Which of 11 crystals of space group P3m1 has a Fermi velocity of 5.23 ×10⁵ m/s, within 0.20 ×10⁵ m/s? To answer this, the Fermi velocity is calculated for one candidate at a time with WC in Quantum ESPRESSO. The structures used had previously been relaxed with PBEsol. Each candidate is listed below together with its mean atomic mass, which is already known.

```
candidate,mean atomic mass (u)
AlWPC,63.5
InBSb2,92.3
NbMoN,67.6
InCuO2,52.6
AlWCO,59.7
GaCuO2,41.3
TiMoN,52.6
In2AgAu,133.6
CoCuSbAs,79.8
TaMoN,97.0
AlWAsC,74.4
```

Earlier results for crystals of space group P3m1 show that those with a higher mean atomic mass mostly have a higher Fermi velocity. This trend, which holds for crystals of space group P3m1, guides the choice of candidates.

Beginning with CoCuSbAs, the result is 4.50 ×10⁵ m/s.

Since the result falls short of the target, InBSb2 is chosen next for its higher mean atomic mass of 92.3 u. Its value is 4.90 ×10⁵ m/s.

A straight line through the last two results puts the target at a mean atomic mass of about 102.6 u. Of the candidates left, TaMoN comes closest (97.0 u), and it gives 5.57 ×10⁵ m/s.

Summary of the unsuccessful search: according to the rule used and the results to date, the required mean atomic mass lies between 92.3 u and 97.0 u. No candidate left untried falls in that range. Closest value: 4.90 ×10⁵ m/s, obtained for InBSb2.